The question was which of these 11 point defects in crystals that contain tungsten has a change in volume per atom of -1.011 %, give or take 0.100 %. I ran the candidates one by one with PET-OMat-S+D3(BJ) in UPET.

These are the distances to the site's neighbours from earlier calculations, one per candidate.

| candidate | crystal structure | defect | mean distance to neighbours (Å) |
|---|---|---|---|
| WMoTe2Se2 | P-6m2 | 12.5% Bi, +1.2% biaxial strain in the (0001) plane | 2.8593 |
| MgZnW2O8 | P2 | N-doped, cell of 24 atoms | 1.8751 |
| WMoSe4 | Pmmn | 6.25% Bi | 2.8455 |
| W2Mo2Se5S3 | P3m1 | In-doped, cell of 36 atoms | 2.6798 |
| W3MoSe3S5 | Cm | As-doped, cell of 24 atoms | 2.5663 |
| WSe2 | P6_3/mmc | V-doped, −4.5% biaxial strain in the (0001) plane, cell of 24 atoms | 2.4656 |
| W2Mo2SeS7 | Cm | P-doped, cell of 24 atoms | 2.4488 |
| W2SeS3 | P3m1 | 12.5% V | 2.3641 |
| WMo2Se3S3 | Cm | Br-doped, cell of 27 atoms | 2.5903 |
| W3MoSe5S3 | P3m1 | Cl-doped, cell of 36 atoms | 2.4564 |
| WMo3Se4S4 | Cm | 8.33% V | 2.3938 |

Earlier results help here. For point defects in crystals that contain tungsten, those with a larger distance to the site's neighbours mostly show a larger change in volume per atom. So the distance to the site's neighbours guides the search. The first run was for WMoSe4 with 6.25% Bi. It gave a change in volume per atom of 2.036 %. The result was above the target. So I went to a smaller distance to the site's neighbours and chose W2SeS3 with 12.5% V (2.3641 Å). That gave -1.002 %. This one fits, so I stopped here.